We look for the strain along [110] under uniaxial stress that brings the density of SrWO4 (I4_1/a) to 6.374 g/cm³ (tolerance 0.007 g/cm³), calculating with PBEsol in VASP. Settings available for runs: -3, -1.5, 0, +1.5 and +3 %. Intermediate values are not covered.

At 0 %, the calculation gives 6.408 g/cm³. So far the result is too high. It is known that stretching a crystal usually lowers its density, so +1.5 % is the next setting to try. It gives 6.374 g/cm³. That is close enough to the target of 6.374 g/cm³, and no further runs are needed.